We want to find the strain along [100] under uniaxial stress at which Mg2Zn2Si4P3N5 (P1) has a band gap of 1.66 eV, to within 0.02 eV, using PBE+D4 calculations in CP2K. Before these calculations, all structures were relaxed with PBE. Calculations are available only at the following settings: -2, -1, 0, +1 and +2 %.

The search opens with a run at 0 %, which gives 1.80 eV. The value is above the target, but a single run does not show the direction, so we try +1 % next and obtain 1.90 eV. From a linear estimate based on the last two runs, the target should be reached near -1.4 %. The closest setting we can use is -1 %, and it yields 1.70 eV. The last step went the right way but not far enough, so we go on to -2 %, which gives 1.59 eV. The search ends without a match. The target of 1.66 eV lies between the results for -2 % and -1 %, two neighbouring settings, yet neither is close enough. Of the two, -1 % comes nearest, with 1.70 eV. Interpolating linearly between them places the target at roughly -1.4 %.

Each run mentioned above appears in the table that follows, listed in the sequence in which it was made.

```
strain (%)  band gap (eV)
0                    1.80
1                    1.90
-1                   1.70
-2                   1.59
```